The aim is to identify, among 12 films that contain mercury, one with an ionisation energy of 5.744 eV (within 0.020 eV), calculating candidates one after another with PBE in VASP 6.6.1. Each candidate's mean nearest-neighbour distance has been obtained in earlier calculations. The values are summarised in the following table.

| candidate | crystal structure | film | mean nearest-neighbour distance (Å) |
|---|---|---|---|
| ZnCd3HgTe5(11-20) | R3m | 4.6 Å | 2.7346 |
| CdHgTeSe(11-20) | – | 9 Å, Te at the surface | 2.7033 |
| MgHg2SeS2(11-20) | P3m1 | 6.4 Å | 2.4941 |
| Hg2TeSe(11-20) | R3m | 6.9 Å | 2.7080 |
| CdHg2S3(11-20) | P3m1 | 4.2 Å | 2.4900 |
| Hg5Te3Se2(100) | Imm2 | 9.2 Å | 2.7024 |
| Cu2HgI4(101) | I-42m | 5.6 Å | 2.5739 |
| Cd3HgSe2S2(010) | Cm | 10.8 Å | 2.5658 |
| HgZnTe2(11-20) | P3m1 | 6.8 Å | 2.6804 |
| CdHgSeS(11-20) | R3m | 4.3 Å | 2.5298 |
| Mg2ZnHgTe4(11-20) | R3m | 11.4 Å | 2.7416 |
| HgSe(110) | zinc blende | 8.9 Å | 2.6315 |

Earlier results for films that contain mercury show that those with a larger mean nearest-neighbour distance mostly have a lower ionisation energy. This trend guided the choice of candidates. First in line is Cu2HgI4(101), yielding 5.349 eV. Below target. Next is CdHg2S3(11-20), chosen for its smaller mean nearest-neighbour distance (2.4900 Å), with the result 5.734 eV. Because this result lies within the tolerance, this crystal is the one sought, identified after two runs.